Goal for Ti2Ta2VC5 (R-3m): find the biaxial strain in the (0001) plane that gives a density of 8.844 g/cm³, to within 0.030 g/cm³. Runs are done in VASP 6.6.1 at the PBE level. We can set up runs at -1.5, 0, +1.5 and +3 % and at no other setting.

Run 1, at 0 %, yields 9.088 g/cm³. So far the value is too high. Known from physics: stretching a crystal usually lowers its density. Next run uses +1.5 % and gives 8.905 g/cm³. Moving further in the same direction, to +3 %, gives 8.731 g/cm³. Neither +1.5 % nor +3 % comes within the tolerance, though 8.844 g/cm³ lies between their results and no setting lies between them. Nearest: +1.5 %, with 8.905 g/cm³. Drawing a straight line between the results gives about +2.0 %.